**Biaxial strain in the (0001) plane required for a target density in TiS2 (CdI2 type)**

We want to find the biaxial strain in the (0001) plane that brings the density of TiS2 (CdI2 type) to 3.487 g/cm³, within 0.020 g/cm³. The density is calculated with LDA, using SIESTA 5.4.2. Runs are possible at -3, -1.5, 0, +1.5 and +3 % and at no other setting.

A first run at +3 % gives 3.413 g/cm³. So far the result is too low. It is known that stretching a crystal usually lowers its density, and this points to 0 % as the next setting. That run gives 3.576 g/cm³.

The straight line through the last two points crosses the target at about +1.6 %. Running at +1.5 %, the closest available setting, gives 3.493 g/cm³. This is within the tolerance, so the search ends here after three runs.